Search among films that contain cadmium for a target electron affinity

From 8 films that contain cadmium, a crystal with an electron affinity of 4.61 eV, within 0.04 eV, is to be found. Candidates are calculated singly with revPBE in GPAW. Structures relaxed beforehand with PBEsol were used.

The band gap of each candidate is known from earlier calculations and is listed below.

| candidate | crystal structure | film | band gap (eV) |
|---|---|---|---|
| ZnCdTeSe(11-20) | P3m1 | 4.3 Å | 2.763 |
| MgCd2AsP(11-20) | P3m1 | 6.3 Å | 0.187 |
| Na2CdSnSe4(010) | C2/m | 9.9 Å | 0.536 |
| CdGeAs2(110) | – | 8 Å, As at the surface | 0.612 |
| Mg2Cd3O5(001) | – | 12 Å, Mg at the surface | 0.620 |
| CdZnS2(11-20) | P3m1 | 5.9 Å | 2.434 |
| MgZnCdTe3(10-10) | P6_3mc | 7.7 Å | 1.838 |
| CdSiP2(11-20) | R3m | 7.8 Å | 0.534 |

Earlier results for films that contain cadmium show that those with a larger band gap mostly have a smaller electron affinity. This is used to guide the choice of candidates. An electron affinity of 4.46 eV is obtained for CdSiP2(11-20), the first candidate. Since the value is too low, MgCd2AsP(11-20) is calculated next for its smaller band gap of 0.187 eV. The result is 4.61 eV. This matches 4.61 eV within the tolerance, so the search is concluded with this crystal.